Question for this entry: at which strain along [100] under uniaxial stress does the volume per atom of Cd2Ge2AsP3 (C2) come to 23.01 Å³ (within 0.02 Å³)? I answer it with PBEsol runs in GPAW 26.7.0. The settings open to me are -2, -1, 0, +1 and +2 %, and nothing else.

Starting at -2 %, I get 22.65 Å³. The current value is too low, and stretching a crystal usually gives it more volume. That points me to 0 %, which came out at 22.83 Å³. The last two runs, joined by a straight line, point to about +2.0 %. The closest I can take is +2 %, which gives 23.00 Å³. This is within tolerance, so the search ends after three runs.